# Finding the strain along [0001] under uniaxial stress that gives CdTe (wurtzite) a chosen band gap

Which strain along [0001] under uniaxial stress gives CdTe (wurtzite) a band gap of 1.180 eV? The tolerance is 0.005 eV. Runs with r2SCAN in the unnamed plane-wave code settle this. The permitted settings are -1, -0.5, 0, +0.5 and +1 %. Runs at other settings are not possible.

Starting at 0 % gives a value of 1.211 eV. The result is too high. A second point is needed to find the direction. At +1 % the value is 1.165 eV. By a linear estimate, the target lies near +0.67 %. The next run uses +0.5 %, which is nearest. It gives 1.189 eV. Between +0.5 % and +1 % there is no further setting. Their results enclose the target of 1.180 eV. Each misses the tolerance. The best available result is 1.189 eV, from +0.5 %. Interpolating linearly gives about +0.69 % for the target.

Every run is listed in the table that follows. The rows keep the order in which the runs were made.

| strain (%) | band gap (eV) |
|---|---|
| 0 | 1.211 |
| 1 | 1.165 |
| 0.5 | 1.189 |